The task is to find which of 8 crystals with the spinel structure comes to a minimum direct gap of 1.8 eV, allowing 0.1 eV. The candidates are calculated with PBEsol in GPAW, one at a time. The table below lists the formation energy of each candidate, taken from earlier calculations.

```
candidate  formation energy (eV/atom)
Al2CdS4                       −1.0188
In2CdS4                       −0.6512
ZnIn2S4                       −0.6708
Al2HgS4                       −0.8989
MgAl2Se4                      −0.9553
ZnAl2O4                       −2.6712
Al2GeO4                       −2.3076
Ga2CdS4                       −0.6442
```

Earlier results for crystals with the spinel structure show that those with a higher formation energy mostly have a lower value of the minimum direct gap. This was used to guide the choice of candidates.

For the first candidate, Ga2CdS4, the calculated minimum direct gap is 1.6 eV.

This is too low, so the next candidate has a lower formation energy: Al2HgS4, with −0.8989 eV/atom. It gives 1.4 eV.

Here the rule of thumb fails, because the result for Al2HgS4 moved away from the target. The formation energy alone does not decide the outcome, so the search continues. Since the result is below the target, a crystal with a lower formation energy is chosen next. This is Al2CdS4, whose formation energy is −1.0188 eV/atom, and it gives 2.5 eV.

The value is too high. The next choice is therefore MgAl2Se4, which has a higher formation energy of −0.9553 eV/atom, and its result is 1.8 eV.

This matches the target of 1.8 eV within the tolerance, so the search among the crystals ends here.